This search looked among 9 films that contain lithium for one with an ionisation energy of 3.284 eV, within 0.100 eV. Candidates were calculated one after another using HSE03 in VASP. Before these calculations, all structures were relaxed with PBE.

Before the search, the band gap of each candidate was already known from earlier calculations:

| candidate | crystal structure | film | band gap (eV) |
|---|---|---|---|
| NaLi2Bi(0001) | – | 8 Å, Na at the surface | 0.354 |
| LiCuHBr(11-20) | R3m | 7.5 Å | 3.659 |
| Li2S(111) | antifluorite | 16.5 Å | 4.204 |
| Li3AgBrCl3(100) | I4mm | 10.3 Å | 3.937 |
| Li2Te(111) | – | 11 Å, Li at the surface | 3.400 |
| Li4Cu2Te3(111) | – | 11 Å, Cu at the surface | 1.840 |
| Li3As(110) | Fm-3m | 19.5 Å | 1.639 |
| Li4In2Te3(111) | – | 11 Å, In at the surface | 2.044 |
| Na2Li4Te3(111) | – | 11 Å, Na at the surface | 1.999 |

In earlier results for films that contain lithium, those with a larger band gap mostly also had a higher ionisation energy, and this trend guided the search.

NaLi2Bi(0001) was taken as the first candidate. Its ionisation energy was 2.128 eV.

To raise the value, a larger band gap was needed. Li4Cu2Te3(111), with a band gap of 1.840 eV, came next and gave 5.504 eV.

The value exceeded the target, so the search moved to a smaller band gap, taking Li3As(110) (1.639 eV). It gave 4.245 eV.

The search closed without a result. From the values obtained and the rule that guided the choice of candidates, the band gap sought lay between 0.354 eV and 1.639 eV. Of the candidates still untried, none fell between these limits. Among the crystals computed, Li3As(110) was closest, at 4.245 eV.